Screening of crystals that contain phosphorus for a target band gap

Target: a band gap of 1.75 eV, within 0.09 eV, among 12 crystals that contain phosphorus. Each candidate is calculated separately with G0W0@PBE in ABINIT. Lattice parameters and atomic positions come from an earlier relaxation with PBEsol.

Each candidate is listed with its mean atomic mass, which is already known.

```
candidate,mean atomic mass (u)
AlP (wurtzite),29
GaIn2P3 (P3m1),65
Al2GaSbP2 (P3m1),51
In2AsP (P3m1),84
B3Sb2P (P3m1),51
AlPO4 (I-4),20
GaAlP2 (P-4m2),40
GaInAsP (P3m1),73
Ga2BP3 (P3m1),41
CaCd2P2 (P-3m1),65
InP (zinc blende),73
KSnP (P6_3mc),63
```

Among crystals that contain phosphorus, a higher mean atomic mass mostly goes with a smaller band gap, according to earlier results. The choice of the next candidate follows this trend.

B3Sb2P is taken first. Result: 0.90 eV. Since the result falls short of the target, the search turns to Ga2BP3, whose mean atomic mass is lower, at 41 u. Its result is 1.54 eV. The straight line through the two latest results reaches the target near a mean atomic mass of 38 u. The nearest candidate left is GaAlP2, at 40 u, which gives 2.27 eV. The closest result was that of Ga2BP3, 1.54 eV. By the computed values and the search rule, the wanted mean atomic mass lies between 40 u and 41 u. The list of untried candidates contains none in this range, and the search ends here without a match.